The task is to find the pressure at which NiSi2 (fluorite) has a volume per atom of 13.25 Å³, to within 0.02 Å³, using calculations with PBE in GPAW. For this task, the runs have been set up at 0, 1.5, 3 and 4.5 GPa and at no other settings.

At 1.5 GPa, where we start, the calculation gives 13.37 Å³. Our current result is too high, and we know that pressure lowers the volume per atom. This tells us which side of the range to search, and the next run, with 3 GPa, gives 13.24 Å³. This meets the target of 13.25 Å³ within the tolerance, and the search is complete.